Worked exercise: finding the share of Sb replaced by As that gives GeBiSbSe4 (single layer) a chosen lattice parameter a

The lattice parameter a of GeBiSbSe4 (single layer) depends on the share of Sb replaced by As. We look for the share of Sb replaced by As at which it equals 4.00 Å, within 0.01 Å. All runs use r2SCAN in VASP 6.6.1. Only the settings 0, 33.3, 66.7 and 100 % are available for the calculations.

Start with a run at 100 %. This gives 3.92 Å. A first result below the target at the outermost setting leaves only one direction open. The search therefore turns to 66.7 % and finds 3.98 Å. That step was in the right direction, but too short. The next run is at 33.3 %. It yields 4.00 Å. The result agrees with the target 4.00 Å within the tolerance. We stop after three runs.